Finding the biaxial strain in the (110) plane that gives TlClO4 (F-43m) a target density

We want to find the biaxial strain in the (110) plane at which TlClO4 (F-43m) has a density of 4.16 g/cm³, to within 0.01 g/cm³, using PBE in Quantum ESPRESSO. Only the settings 0, +0.75, +1.5 and +2.25 % are available for runs, so the search is limited to these.

The first run, at 0 %, gives 4.25 g/cm³. Our current value is too high. Physics points the way here: stretching a crystal usually lowers its density. Following that, we moved to +0.75 % and obtained 4.22 g/cm³. The linear estimate from the last two runs is about +2.25 %. The closest setting we can use is +2.25 %, which yields 4.15 g/cm³. This meets the tolerance, and the search is finished.